The aim here is to find the pressure at which the band gap of SrCaPI (Pmm2) reaches 1.595 eV, within 0.008 eV. The calculations use HSE06 in the unnamed plane-wave code. Before these calculations, the structures were relaxed with a different method, PBEsol. The settings available for the runs were 0, 1.5, 3 and 4.5 GPa, and no others.

We start at 0 GPa, which gives 1.462 eV. Our first run used the outermost setting there is, and the value it gave is too low. That leaves just one side to explore, so we move on to 3 GPa, which yields 1.596 eV. That is close enough to the target of 1.595 eV, and the search stops after two runs. Between the runs, an interpolation gives about 2.98 GPa for exactly 1.595 eV.